Which of 12 crystals of four elements has a formation energy of -1.70 eV/atom, within 0.10 eV/atom? We calculate the formation energy with PBE in VASP 6.6.1, one candidate at a time. We already know the mean nearest-neighbour distance of each candidate from earlier calculations:

```
candidate,structure,mean nearest-neighbour distance (Å)
MgCuPCl,I-4m2,2.49
Ba2LaTi3O8,P4/mmm,2.15
Ti4Ni4Si3Ge,Pm,2.41
MnFeCo3Pd3,P4mm,2.53
KLaRu2O6,P4/mmm,2.12
Lu2ScAlO6,P4/mmm,2.03
TiAg2WS6,R3,2.33
Ga3B2Sb2P3,R3m,2.27
ZrTi2WSi4,Pmm2,2.58
Cs2Cu2IBr5,Fmm2,2.72
Ba2TaAlO6,Fm-3m,2.17
HfTi2CN2,P3m1,2.17
```

Earlier results give us a rule of thumb for crystals of four elements. When the mean nearest-neighbour distance is larger, the formation energy is mostly higher too. This guides which candidate we try.

Our first calculation is for HfTi2CN2. It gives -1.47 eV/atom.

We are above the target. So we look for a smaller mean nearest-neighbour distance. KLaRu2O6, at 2.12 Å, gives -1.72 eV/atom.

So the search ends here, after two runs. This is the crystal we wanted.